A survey of point defects in crystals that contain silicon for a target maximum gap near the Fermi level

There are 12 point defects in crystals that contain silicon to choose from, and the aim is a maximum gap near the Fermi level of 1.54 eV, within 0.05 eV. Each candidate's maximum gap near the Fermi level is computed separately at the PBEsol level in Quantum ESPRESSO. The distance to the site's neighbours of every candidate is already known from previous calculations. The values are as follows.

| candidate | crystal structure | defect | mean distance to neighbours (Å) |
|---|---|---|---|
| SiGeO4 | Cmmm | Sb-doped, cell of 24 atoms | 2.043 |
| Y2Si2O7 | C2/m | Al-doped, cell of 33 atoms | 1.754 |
| TiSi3O8 | Immm | P-doped, cell of 36 atoms | 2.216 |
| TiSi2C3 | P3m1 | Ta-doped, cell of 48 atoms | 2.022 |
| Si4SnC5 | Cm | N-doped, cell of 30 atoms | 1.829 |
| Si7Ge | R3m | Ga-doped, cell of 32 atoms | 2.377 |
| SiSnC2 | P3m1 | Sb-doped, cell of 32 atoms | 2.168 |
| Si3Ge7 | Imm2 | Sb-doped, cell of 30 atoms | 2.630 |
| SrCaSi | Pnma | 12.5% As | 3.273 |
| Cd4SiGeO8 | P3m1 | 6.25% F | 1.656 |
| SnSiO4 | Cmmm | N-doped, cell of 24 atoms | 1.784 |
| In2Si2O7 | C2/m | 14.3% N | 1.679 |

Which candidate to try is decided with reference to point defects in crystals that contain silicon, for which earlier work shows that a larger distance to the site's neighbours is mostly accompanied by a smaller maximum gap near the Fermi level.

Starting with Sb-doped SiSnC2, one obtains a maximum gap near the Fermi level of 0.48 eV.

This is too low, so a crystal with a smaller distance to the site's neighbours is taken next: Al-doped Y2Si2O7, whose distance to the site's neighbours is 1.754 Å. It gives 4.73 eV.

On a linear estimate from the last two results, the target corresponds to a distance to the site's neighbours of roughly 2.065 Å. The closest remaining candidate is Sb-doped SiGeO4, at 2.043 Å, which yields 1.53 eV.

This is the crystal that was looked for, and no further candidates need be examined.